This section searches 11 crystals of space group P4/mmm for a maximum zone-centre phonon frequency without LO shift of 2017 cm⁻¹ within 20 cm⁻¹, calculating one candidate after another with r2SCAN in VASP. Known volume per atom of the candidates (earlier calculations):

```
candidate,volume per atom (Å³)
CsCd4As3,28.10
ZrAl,19.20
ZrHfB2,14.41
AlH2F,10.23
TeSe3,24.87
TiAl,16.05
RhIr,14.02
Al2AsN,13.51
TiTaCN,10.39
Sr2TiNbO6,12.61
HfAl,18.54
```

For crystals of space group P4/mmm, earlier results indicate that the maximum zone-centre phonon frequency without LO shift is mostly lower where the volume per atom is larger. The search uses this as a guide.

The first candidate is ZrAl, with a maximum zone-centre phonon frequency without LO shift of 285 cm⁻¹. The result falls short of the target. The next candidate has a smaller volume per atom: AlH2F (10.23 Å³), giving 2021 cm⁻¹. This crystal is the one sought, and the search ends after two runs.